# Dependence of the mean nearest-neighbour distance of Si4GeSn3 (Cmm2) on biaxial strain in the (001) plane

Aim: to find the biaxial strain in the (001) plane at which the mean nearest-neighbour distance of Si4GeSn3 (Cmm2) reaches 2.473 Å, within 0.001 Å. Method: PBEsol calculations in GPAW. No setting other than -0.8, 0, +0.8 and +1.6 % can be used in the runs.

At 0 % the first result is 2.482 Å. The current result is too high. It is known that stretching a crystal usually moves its atoms apart, so the search moves to −0.8 %, where the value is 2.473 Å. The value is within the tolerance, which ends the search after two runs.